Here we search among 13 crystals of space group Cm that contain germanium for a Young's modulus of 126.2 GPa. A result within 10.0 GPa counts as a match. We calculate the candidates one after another with MACE-MPA-0 in MACE 0.3.16.

Here are the candidates together with their volumes per atom, taken from earlier calculations.

```json
[
  {"candidate": "Sc2Ge2Te5", "volume per atom (Å³)": 29.77},
  {"candidate": "VW2SiGe5", "volume per atom (Å³)": 14.87},
  {"candidate": "Ge7C", "volume per atom (Å³)": 20.24},
  {"candidate": "VW2Si4Ge2", "volume per atom (Å³)": 13.86},
  {"candidate": "In2GeSnO7", "volume per atom (Å³)": 14.33},
  {"candidate": "Ti4SiGe3", "volume per atom (Å³)": 17.20},
  {"candidate": "TaW2Si4Ge2", "volume per atom (Å³)": 14.32},
  {"candidate": "Si11Ge", "volume per atom (Å³)": 20.78},
  {"candidate": "GeSnPb5C5", "volume per atom (Å³)": 20.24},
  {"candidate": "GePb3C2", "volume per atom (Å³)": 22.67},
  {"candidate": "Ir4SiGe3", "volume per atom (Å³)": 16.04},
  {"candidate": "CuAgGeSe3", "volume per atom (Å³)": 24.28},
  {"candidate": "AlGa3GeSb2Te", "volume per atom (Å³)": 28.60}
]
```

Among crystals of space group Cm that contain germanium, a larger volume per atom mostly goes together with a lower Young's modulus, as earlier results show. This gives us a useful hint for choosing the next candidate. The first candidate is TaW2Si4Ge2. Its Young's modulus comes out as 380.6 GPa. The result is above the target. Moving to a larger volume per atom leads to CuAgGeSe3, whose volume per atom is 24.28 Å³. The calculation gives 41.5 GPa. A linear estimate from the last two results suggests a volume per atom of about 21.79 Å³. Among the crystals still left, GePb3C2 is nearest, at 22.67 Å³. Its result is 44.1 GPa. Too low. So the next pick has a smaller volume per atom. GeSnPb5C5, with 20.24 Å³, gives 89.8 GPa. If we draw a straight line through the last two results, it reaches the target at a volume per atom of roughly 18.30 Å³. The closest remaining candidate is Ti4SiGe3 (17.20 Å³), which gives 121.7 GPa. That is within the tolerance, which means we have found the crystal we wanted.